To find the pressure at which GeO2 (rutile) has a lattice parameter a of 4.359 Å within 0.004 Å, runs at several settings are calculated with r2SCAN in GPAW 26.7.0. Calculations are available only at 0, 3, 6, 9 and 12 GPa.

At 0 GPa, the first calculation gives 4.416 Å. So far the value is too high. It is known that pressure usually shortens the lattice parameters, and this points to 3 GPa as the next setting. The calculation there gives 4.395 Å. Drawing a straight line through the last two results puts the target near 8.1 GPa. The run is made at 9 GPa, the nearest available setting, and gives 4.357 Å. That is close enough to the target of 4.359 Å, and the search stops here.